Among 11 crystals that contain phosphorus, the aim was a Young's modulus of 88 GPa to within 5 GPa. Each candidate was calculated in turn with PET-OMat-S in UPET. The table below lists the volume per atom of each candidate from earlier calculations.

<table>
<tr><th>candidate</th><th>structure</th><th>volume per atom (Å³)</th></tr>
<tr><td>Y4P3N</td><td>Pm-3m</td><td>21.00</td></tr>
<tr><td>ZrAsP</td><td>Pmc2_1</td><td>18.10</td></tr>
<tr><td>CrFeNi2P2</td><td>P-62m</td><td>11.24</td></tr>
<tr><td>AlIn2Sb2P</td><td>I-4m2</td><td>30.88</td></tr>
<tr><td>AlP</td><td>rock salt</td><td>16.22</td></tr>
<tr><td>AlGa5Sb3P3</td><td>R3</td><td>25.41</td></tr>
<tr><td>Al3PN2</td><td>I-4m2</td><td>13.42</td></tr>
<tr><td>Ti4NiP</td><td>P4/mcc</td><td>14.73</td></tr>
<tr><td>Al3Ga2As3P2</td><td>Cm</td><td>22.46</td></tr>
<tr><td>B5SbAs3P</td><td>R3m</td><td>14.40</td></tr>
<tr><td>Ga3InP4</td><td>P-43m</td><td>22.21</td></tr>
</table>

Among crystals that contain phosphorus, earlier results had shown that the Young's modulus was mostly lower where the volume per atom was larger. We used this to pick candidates.

The search began with B5SbAs3P, at 254 GPa.

This was too high, so the next candidate had a larger volume per atom: AlIn2Sb2P, at 30.88 Å³. It gave 62 GPa.

The result was below the target, so AlGa5Sb3P3 came next, at a smaller volume per atom of 25.41 Å³. It gave 75 GPa.

A linear estimate from the last two results gave a volume per atom of about 19.94 Å³. The closest remaining candidate was Y4P3N (21.00 Å³), which gave 149 GPa.

A straight line through the last two results put the target at a volume per atom of about 24.64 Å³. Of those left, Al3Ga2As3P2 came nearest, at 22.46 Å³, and gave 105 GPa.

The search closed after five runs without a result. Judged by the values obtained and the rule guiding the search, the volume per atom sought lay between 22.46 Å³ and 25.41 Å³. None of the candidates not yet computed fell within those limits. The closest value was 75 GPa, for AlGa5Sb3P3.